Searching films with (11-20) faces for a chosen surface energy

The task is to pick from 14 films with (11-20) faces the one whose surface energy is 1.5 J/m², to within 0.1 J/m². Each candidate in turn is calculated with MACE-MPA-0, using MACE 0.3.16. Each candidate's mean nearest-neighbour distance, taken from earlier calculations:

```
candidate	crystal structure	film	mean nearest-neighbour distance (Å)
LaNi2Si(11-20)	R-3m	6.0 Å	2.451
SnPbTeS(11-20)	R3m	6.6 Å	2.775
AlGaInP3(11-20)	P3m1	6.0 Å	2.372
ZnCdSe2(11-20)	R3m	6.3 Å	2.494
GaInSb2(11-20)	P3m1	4.4 Å	2.688
LiGaGe(11-20)	P6_3mc	6.3 Å	2.614
MoP(11-20)	WC type	4.9 Å	2.420
ScAlN2(11-20)	P3m1	6.7 Å	1.892
AlGaSbP(11-20)	R3m	8.2 Å	2.430
AlGaSbAs(11-20)	P3m1	4.2 Å	2.492
FeCoSi4(11-20)	R-3m	5.6 Å	2.298
NaSbTeSe(11-20)	R3m	10.6 Å	2.838
MgZn2HgO4(11-20)	P3m1	5.0 Å	1.955
HfNbCN(11-20)	P-6m2	3.7 Å	2.086
```

In films with (11-20) faces, a larger mean nearest-neighbour distance tends to come with a lower surface energy. Earlier results show this, and it steers the next pick.

1. We start with MgZn2HgO4(11-20), which gives 0.7 J/m².
2. The value is too low. Next comes ScAlN2(11-20), whose mean nearest-neighbour distance is smaller, at 1.892 Å. It gives 1.4 J/m².

This crystal fits. No further candidate is needed.